The share of Zr replaced by Ta at which ZrB2 (P6/mmm) attains a specified lattice parameter a

This brief records a search for the share of Zr replaced by Ta that brings the lattice parameter a of ZrB2 (P6/mmm) to 3.114 Å, to within 0.003 Å, using PBEsol as implemented in VASP 6.6.1. Calculations are available only at the following settings: 0, 33.3, 66.7 and 100 %.

A first calculation is made at 0 %, with the result 3.155 Å. An extreme setting was used for the first run, and the resulting value exceeded the target. The remaining settings all lie on one side of it. Of these, 33.3 % came next and gave 3.129 Å.

On a linear estimate from the last two runs, about 53 % is required. The run at 66.7 %, closest to this, gives 3.113 Å. The value is sufficiently close to the target of 3.114 Å, and the search is complete after three runs.